Calculations with MACE-MPA-0+D3(BJ) in MACE, carried out for one candidate at a time, are used to find which of 11 crystals of space group R3m that contain nitrogen has a minimum optical phonon frequency of 92.3 cm⁻¹ within 2.0 cm⁻¹. The candidates and their previously known mean atomic mass are as follows.

| candidate | mean atomic mass (u) |
|---|---|
| MgGeN2 | 31.24 |
| Hf2BrN2Cl | 83.39 |
| Y2GaInN4 | 52.30 |
| YSc2InN4 | 43.71 |
| Sc2Al2InN5 | 32.87 |
| Y2Al2InN5 | 41.66 |
| ScInN2 | 46.95 |
| YSc3GaN5 | 36.35 |
| YSc2Al2N5 | 30.28 |
| YSc3InN5 | 40.86 |
| ZnGeN2 | 41.51 |

In earlier work on crystals of space group R3m that contain nitrogen, crystals with a higher mean atomic mass were mostly found to have a lower minimum optical phonon frequency. The search uses this tendency to select candidates. For the first candidate, ZnGeN2, the calculation gives 113.0 cm⁻¹. Since the result is too high, Y2GaInN4 is chosen next for its higher mean atomic mass (52.30 u). Its calculation yields 49.4 cm⁻¹. The last two results, taken on a straight line, point to a mean atomic mass of about 45.02 u. The closest remaining crystal, YSc2InN4 with 43.71 u, gives 93.7 cm⁻¹. This crystal thus meets the target of 92.3 cm⁻¹ within the tolerance and ends the search after three runs.